### Finding the biaxial strain in the (001) plane that gives RbMnSb (P4/nmm) a set maximum atomic spin moment

Task: find the biaxial strain in the (001) plane at which the maximum atomic spin moment of RbMnSb (P4/nmm) reaches 3.703 μB within 0.005 μB, using PBEsol calculations in GPAW. Runs can be made at -1.5, 0, +1.5 and +3 % only.

A first run at 0 % yields 3.672 μB. Too low, but which way to go is not yet known. At +3 %: 3.737 μB. A linear estimate puts the target at about +1.4 %, so +1.5 % is next and gives 3.706 μB. The target of 3.703 μB is met within the tolerance, and the search stops here.